Question: which of 10 crystals that contain lithium has a maximum zone-centre phonon frequency without LO shift of 345.49 cm⁻¹, within 30.00 cm⁻¹? The maximum zone-centre phonon frequency without LO shift is calculated for one candidate at a time with PBE in VASP.

Known bulk modulus per candidate, taken from previous calculations:

| candidate | bulk modulus (GPa) |
|---|---|
| LiNbO3 (R-3) | 82.21 |
| LiGa2Ni (Heusler) | 87.60 |
| Li2ZnAl (Heusler) | 38.93 |
| LiPbI3 (cubic perovskite) | 14.88 |
| LiInSe (P4/mmm) | 24.22 |
| LiAgCl2 (P4/mmm) | 37.47 |
| Li2TaNbO6 (P4/m) | 147.19 |
| Li2Pb (cubic Laves) | 24.76 |
| LiTaO3 (Cmcm) | 69.65 |
| LiAl3 (Cu3Au type) | 64.24 |

The choice of candidate relies on earlier results for crystals that contain lithium, in which a higher bulk modulus mostly came with a higher maximum zone-centre phonon frequency without LO shift.

Run 1: LiNbO3. Result 762.78 cm⁻¹. Since the value is above the target, LiInSe follows, with its lower bulk modulus of 24.22 GPa. It gives 273.27 cm⁻¹. Linear estimate from the last two results: bulk modulus about 32.78 GPa. Closest remaining candidate LiAgCl2 (37.47 GPa) gives 193.28 cm⁻¹. LiAgCl2 does not follow the rule of thumb: its result is further from the target. Other factors besides the bulk modulus play a part. A higher bulk modulus should raise the result. Candidate LiAl3 (64.24 GPa) gives 359.21 cm⁻¹. This crystal is the one sought. Search complete.